Among crystals that contain silicon, a crystal with the wanted band gap

Among 10 crystals that contain silicon, we look for one whose band gap comes to 1.31 eV, with a tolerance of 0.09 eV. We compute the band gap candidate by candidate, using BLYP in VASP 6.6.1. The crystal structures come from an earlier relaxation with PBE. The table below lists the known mean atomic mass of each candidate.

```json
[
  {"candidate": "Hf3Si3N8 (P-6)", "mean atomic mass (u)": 52.27},
  {"candidate": "TaSi3C4 (P-43m)", "mean atomic mass (u)": 39.16},
  {"candidate": "ZrPtSi2 (Pmn2_1)", "mean atomic mass (u)": 85.62},
  {"candidate": "W2MoSi6 (C222)", "mean atomic mass (u)": 70.24},
  {"candidate": "Si3Ge3N8 (P-6)", "mean atomic mass (u)": 29.59},
  {"candidate": "CoPtSiGe (Pm)", "mean atomic mass (u)": 88.68},
  {"candidate": "FeSi (P2_13)", "mean atomic mass (u)": 41.97},
  {"candidate": "TiWSi2 (P-6m2)", "mean atomic mass (u)": 71.97},
  {"candidate": "TiSiC2 (P6_3mc)", "mean atomic mass (u)": 24.99},
  {"candidate": "CrSi2 (P6_222)", "mean atomic mass (u)": 36.06}
]
```

Earlier results for crystals that contain silicon show that those with a higher mean atomic mass mostly have a smaller band gap. I use this to guide the choice. Our first calculation treats CoPtSiGe and gives a band gap of 0.00 eV. This is below the target, so we pick a crystal with a lower mean atomic mass next: W2MoSi6, with a mean atomic mass of 70.24 u. It gives 0.00 eV. With the result below the target, we turn to a lower mean atomic mass. The candidate FeSi has a mean atomic mass of 41.97 u and gives 0.16 eV. Because the result is too low, we move to a lower mean atomic mass and choose TiSiC2 (24.99 u). Its result is 1.26 eV. The result falls within the tolerance, so this is the crystal the search is after.